Which pressure gives LiZn3B (P6/mmm) a lattice parameter c of 5.67 Å, within 0.01 Å? To find out, we ran MACE-MPA-0 calculations in MACE 0.3.16 at several settings. The calculations are restricted to the following settings: 0, 3, 6, 9 and 12 GPa.

Starting at 12 GPa, we obtain 5.59 Å. Because pressure usually shortens the lattice parameters, a result that is too low tells us which side of the range to try next. We therefore choose 9 GPa and obtain 5.62 Å. Drawing a straight line through the two most recent points gives roughly 4.0 GPa for the target. The closest setting we can use is 3 GPa, and it yields 5.67 Å. This is within the tolerance, and the search ends with three runs in total.